Using the unnamed code at the PBEsol level, I search 12 point defects in crystals that contain silicon for a maximum gap near the Fermi level of 3.3 eV, with a tolerance of 0.1 eV, calculating one candidate at a time.

For each candidate, earlier calculations provide the distance to the site's neighbours, which I list below.

```
candidate   crystal structure                      defect  mean distance to neighbours (Å)
BaSi2                    Pnma  Fe-doped, cell of 48 atoms                           2.3816
Ga4SiSnO10               Amm2                       10% N                           1.9402
CdSiP2                  I-42d  Pb-doped, cell of 40 atoms                           2.7802
BeAg2SiS4                 I-4  In-doped, cell of 40 atoms                           2.4411
MgSiN2                 Pna2_1  As-doped, cell of 32 atoms                           2.2042
Si2GeO6                    C2  Sb-doped, cell of 36 atoms                           1.9689
ZnCdSi2P4                 I-4  Sb-doped, cell of 40 atoms                           2.6680
CdCu2SiTe4              I-42m  As-doped, cell of 32 atoms                           2.4063
Si5GeN8                   I-4  Ga-doped, cell of 56 atoms                           1.9159
SiS2                        –             11.1% Ga, sheet                           2.4140
SiO2                   rutile  Pb-doped, cell of 48 atoms                           2.0464
In2Si2O7                 C2/m  Br-doped, cell of 44 atoms                           2.2782
```

For point defects in crystals that contain silicon, earlier results indicate that the maximum gap near the Fermi level is mostly smaller where the distance to the site's neighbours is larger. This guides my choice.

For the first candidate, Sb-doped ZnCdSi2P4, the calculation gives 0.5 eV. Since the value is too low, the next candidate should have a smaller distance to the site's neighbours. I take Sb-doped Si2GeO6 (1.9689 Å), which yields 2.4 eV. Too low. A crystal with a smaller distance to the site's neighbours comes next, namely Ga-doped Si5GeN8 at 1.9159 Å, which gives 3.4 eV. I therefore take this crystal as the one I was looking for, since its result meets the target within the tolerance. In total I made three runs.